Which of 14 crystals that contain molybdenum has a density of 14.36 g/cm³, within 0.40 g/cm³? We calculate the density for one candidate at a time, with PBEsol in VASP 6.6.1.

One property is known from the start: the mean atomic mass. The table lists it for every candidate.

| candidate | structure | mean atomic mass (u) |
|---|---|---|
| TiPtMo6 | Pm-3 | 102.3 |
| Mo6SbSe8 | R-3 | 88.6 |
| WMo5 | P4/mmm | 110.6 |
| TaNbMo2 | Cmmm | 116.4 |
| GaMo4Se8 | F-43m | 83.5 |
| VMo | CsCl type | 73.4 |
| TaMo3As4 | P-6m2 | 96.1 |
| In2MoB2 | Imm2 | 69.4 |
| Hf3Mo3CN5 | P2/m | 75.4 |
| ZrTaAl12WMo | Pmm2 | 54.7 |
| TaIrWMo | F-43m | 163.2 |
| Ag3Ir3W4Mo2 | Pm | 152.3 |
| Al4Ni2Mo3 | C222 | 57.0 |
| Pd5Pt3Mo4 | C2 | 125.1 |

Earlier results for crystals that contain molybdenum show a pattern. Those with a higher mean atomic mass mostly have a higher density. This guides the choice of the next candidate.

Ag3Ir3W4Mo2 comes first. It gives 16.69 g/cm³.

That is too high. So the next crystal should have a lower mean atomic mass. We pick Pd5Pt3Mo4, with 125.1 u. It gives 14.18 g/cm³.

This is the crystal the search was looking for.